We want to know at which biaxial strain in the (001) plane the volume per atom of HfO2 (P4_2/nmc) reaches 11.03 Å³, within 0.03 Å³. We answer this with PBE calculations in VASP. Runs are available at -3, -2, -1 and 0 % and at no other settings.

At 0 %, the starting point, the calculation yields 11.22 Å³.

The value obtained so far is too high. Since stretching a crystal usually gives it more volume, the next run uses -2 %, which gives 10.88 Å³.

The linear estimate from the last two runs is about -1.1 %. The nearest setting we can use is -1 %, and it gives 11.05 Å³.

This is within the tolerance, so the search is complete.